The question was at which strain along [010] under uniaxial stress the volume per atom of ZnCd5Se5S (Pm) reached 28.355 Å³, within 0.020 Å³. I answered it with calculations using PBE in VASP. The calculations could only be run at 0, +1.2, +2.4 and +3.6 %.

The first run, at +2.4 %, gave 28.258 Å³. Since stretching a crystal usually gives it more volume and the current value was too low, the next run went to +3.6 %. That run gave 28.353 Å³. This was within tolerance. The run at +3.6 % gave 28.353 Å³, close enough to 28.355 Å³, and the search took two runs.